Finding the pressure that gives TiAlCu2 (Heusler) a chosen mean nearest-neighbour distance

At which pressure does the mean nearest-neighbour distance of TiAlCu2 (Heusler) reach 2.55 Å, within 0.01 Å? We answer this with calculations using PET-OMAD-S in UPET. The runs are limited to 0, 4, 8 and 16 GPa.

A first run at 8 GPa gives 2.53 Å. So far the result is too low. Since pressure usually brings the atoms closer together, we move to 4 GPa. The result is 2.55 Å. The tolerance is met. The search took two runs in total.